The aim was to find the pressure at which the mean nearest-neighbour distance of InNi2Bi (P4mm) reached 2.500 Å, within 0.004 Å. This was determined by calculations with PBEsol in the unnamed code. Runs were possible only at the following settings: 0, 4, 8, 12 and 16 GPa.

The search began at 4 GPa, where the result was 2.519 Å.
The current value was too high, and because pressure usually brings the atoms closer together, the search turned to the side this implied. At 8 GPa the result was 2.498 Å.
The value was within the tolerance, so the search concluded after two runs.
From interpolation between the results, the value of 2.500 Å itself would be obtained at roughly 7.62 GPa.